## Tuning the in-plane stress of CaO (rock salt) by biaxial strain in the (111) plane

At which biaxial strain in the (111) plane does the in-plane stress of CaO (rock salt) reach 1.37 GPa, within 0.30 GPa? Calculations with rigid-ion Morse in LAMMPS 22 Jul 2025 answer this. The available settings are limited to -1.6, -0.8, +0.8 and +1.6 %.

At +1.6 %, the first result is 2.75 GPa. It is known that more stretching needs more tensile stress. The value so far being too high, −0.8 % was chosen next and gave −1.49 GPa. By a straight line through the two latest values, the target lies at about +0.82 %. At +0.8 %, the nearest setting, the result is 1.41 GPa. The value is close enough to the target, so no further run is needed. The search took three runs.